Number of layers and the band gap of MoSeS (P-3m1)

The aim was to find the number of layers at which the band gap of MoSeS (P-3m1) reached 0.32 eV, within 0.03 eV. Each run was an r2SCAN+D3(BJ) calculation in VASP. The settings open to the runs were limited to 1, 2, 3 and 5 layers.

The first run, at 2 layers, gave 0.86 eV. The result lay above the target, and a second point was needed to find the direction. At 1 layer the value was 1.67 eV.

The direction proved wrong, and the search went to 5 layers on the other side, where the value was 0.32 eV. The result matched the target of 0.32 eV within the tolerance, and no further runs were made.